Out of 13 crystals of space group P4/mmm, we look for one with a mean nearest-neighbour distance of 2.827 Å, within 0.030 Å, and compute the mean nearest-neighbour distance one candidate at a time with RPBE in SIESTA 5.4.2.

For each candidate, the mean atomic mass is already known. Here it is:

| candidate | mean atomic mass (u) |
|---|---|
| NbRu | 96.99 |
| HfNbC2 | 73.85 |
| BaHfSO2 | 75.98 |
| ZrNbN2 | 53.04 |
| TaNbC2 | 74.47 |
| W2MoO9 | 50.64 |
| Sb | 121.76 |
| TaRhW2 | 162.88 |
| TiPbSeO2 | 73.21 |
| TiNbN2 | 42.20 |
| IrW | 188.03 |
| Fe2CoPd | 69.26 |
| HfNbN2 | 74.85 |

We lean on a trend from earlier results. In crystals of space group P4/mmm, the ones with a higher mean atomic mass mostly show a larger mean nearest-neighbour distance, and that tells us where to look. We start with TiNbN2, and its mean nearest-neighbour distance comes out at 2.186 Å. The result is below the target, so we go for a higher mean atomic mass. With Sb, at 121.76 u, we get 3.140 Å. A straight line through the last two results aims at a mean atomic mass near 95.66 u. So we run NbRu, whose mean atomic mass of 96.99 u is the closest left, and get 2.773 Å. So here is where the search ends. The results so far and the rule we follow put the mean atomic mass we want between 96.99 u and 121.76 u, but none of the untried candidates falls in that window. The closest we get is NbRu's, at 2.773 Å.